Here I looked for the biaxial strain in the (001) plane that gives ZrHf2TiO8 (Pmm2) an effective hole mass of 2.715 mₑ, allowing a deviation of 0.030 mₑ. All runs used PBE in VASP 6.6.1. Since the calculations can only be done at -2, -1, 0, +1 and +2 %, the question really comes down to which of these settings gets closest.

The first run, at 0 %, gives 2.886 mₑ. That lies above the target, and from one run there is no way to know the right direction. So I checked +2 %, and it gives 2.598 mₑ.

From the last two runs, a linear estimate gives about +1.2 %. Taking the nearest available setting, +1 %, the result is 2.721 mₑ. This result is within the tolerance, which ends the search.